### Finding the pressure that gives Cu2HgSiSe4 (I-4) a chosen band gap

For Cu2HgSiSe4 (I-4), we search for the pressure that brings the band gap to 0.217 eV, accepting any result within 0.009 eV. All runs use PBE+D3(BJ) in VASP. The atomic positions and cell shapes had already been relaxed with PBEsol, not with the method used for these calculations. Runs are available at 0, 1, 2 and 4 GPa and at no other settings.

The first run, at 0 GPa, gives 0.152 eV. With the starting setting at the edge of what is available and its result below the target, the search can only proceed in one direction. It moves to 1 GPa, where the calculation returns 0.198 eV. Since the last step helped but did not go far enough, we move on in the same direction to 2 GPa. The result is 0.242 eV. The search ends without a match. The target of 0.217 eV falls between the results of 1 GPa and 2 GPa, which are adjacent among the available settings, yet neither comes within the tolerance. Of the two, 1 GPa is closer, at 0.198 eV, and linear interpolation puts the target near 1.4 GPa.

The following table gathers the runs described above, kept in the order in which they were done.

```
pressure (GPa),band gap (eV)
0,0.152
1,0.198
2,0.242
```